This section determines the biaxial strain in the (001) plane at which SnSiO4 (P2_1/c) has a minimum direct gap of 4.19 eV, within 0.03 eV, using GLLB-SC in GPAW. With r2SCAN, the crystal structures had been relaxed prior to the calculations reported here. Runs are restricted to -2.4, -1.2, 0, +1.2 and +2.4 %, and no intermediate settings can be computed.

A first run at 0 % results in 4.48 eV. This is above the target, and one run does not show which way to go, so a second run is made at +2.4 %. It gives 4.19 eV. This lies within the tolerance, and the search ends here.